**How to pick, from crystals of two elements, a crystal with a given longitudinal speed of sound**

In this example we have 11 crystals of two elements and want to find one whose longitudinal speed of sound is 2.6 km/s, within 0.1 km/s. The longitudinal speed of sound is calculated for one candidate at a time, using CHGNet 0.3.0 in the chgnet package.

We can draw on earlier calculations here, since they give the mean nearest-neighbour distance of every candidate. The table that follows summarizes them.

```
candidate     structure  mean nearest-neighbour distance (Å)
Rb2S       antifluorite                               3.3852
GeO2           P4_2/mnm                               1.8989
CuCl           wurtzite                               2.3246
FeSi              P2_13                               2.3404
YP            rock salt                               2.8385
NbW2               Fmmm                               2.7479
MgO           rock salt                               2.1284
LaAs          rock salt                               3.0707
MgPd3        Cu3Au type                               2.8103
MgZr3        Cu3Au type                               3.1717
PtRu2         CdI2 type                               2.6548
```

Earlier results for crystals of two elements show that those with a larger mean nearest-neighbour distance mostly have a lower longitudinal speed of sound, and we can use this to guide our choice. To get started, we calculate NbW2 and obtain 4.8 km/s. To bring the value down toward the target, we pick a crystal with a larger mean nearest-neighbour distance, namely Rb2S with 3.3852 Å. It yields 2.6 km/s. Rb2S meets the target with 2.6 km/s, so the search ends after two runs.